Which of the crystals that contain phosphorus has the wanted density

The question was which of 9 crystals that contain phosphorus had a density of 5.83 g/cm³, within 0.07 g/cm³. We calculated the density one candidate at a time, with PET-OMAD-S in UPET 0.3.1.

Each candidate came with a known mean atomic mass, shown below.

| candidate | structure | mean atomic mass (u) |
|---|---|---|
| In2BSb2P | P3m1 | 85.8 |
| CaZn2SbP | Pmmm | 64.7 |
| Al3P3N8 | R-3m | 20.4 |
| Cu3PSe4 | P-43m | 67.2 |
| Be2Pb2AsP3 | R3m | 75.0 |
| SrCuP | P6_3/mmc | 60.7 |
| PtP2 | Pa-3 | 85.7 |
| GaBP2 | R3m | 35.6 |
| CdSnAsP | R3m | 84.3 |

Earlier results for crystals that contain phosphorus showed a pattern. Those with a higher mean atomic mass mostly had a higher density. This guided the choice. A first calculation on Al3P3N8 gave a density of 4.06 g/cm³. The value fell short, so we moved to a higher mean atomic mass. SrCuP, at 60.7 u, gave 5.02 g/cm³. This was too low. We picked Be2Pb2AsP3, with a higher mean atomic mass of 75.0 u. The result was 5.88 g/cm³. This was the crystal we were looking for. The search stopped.